We want to find, among 10 crystals of space group C2, a crystal whose longitudinal speed of sound is 4.107 km/s, allowing 0.100 km/s. The longitudinal speed of sound is calculated for one candidate after another with MACE-MPA-0 in MACE. Earlier calculations give the mean nearest-neighbour distance of each candidate, as listed below.

| candidate | mean nearest-neighbour distance (Å) |
|---|---|
| GeC3O8 | 1.409 |
| ScGaSi2O7 | 1.713 |
| LaLuTa2O8 | 1.985 |
| Lu3Y3Ta2O14 | 2.092 |
| Ga3In2As5 | 2.533 |
| ZnAg2SiSe2S2 | 2.330 |
| MgZn3Si4O12 | 1.711 |
| Al2Ag2Se3S | 2.419 |
| Hf4NbAlC6 | 2.276 |
| ZrHfTi2Cr2N6 | 2.091 |

Among crystals of space group C2, a larger mean nearest-neighbour distance has mostly gone with a lower longitudinal speed of sound in earlier results. We use this to decide which candidate to try.

Our first choice is ZrHfTi2Cr2N6. The result is 6.760 km/s. Too high. The next candidate, Ga3In2As5, has a larger mean nearest-neighbour distance of 2.533 Å and gives 4.160 km/s. This is the crystal we were looking for, and the search ends here.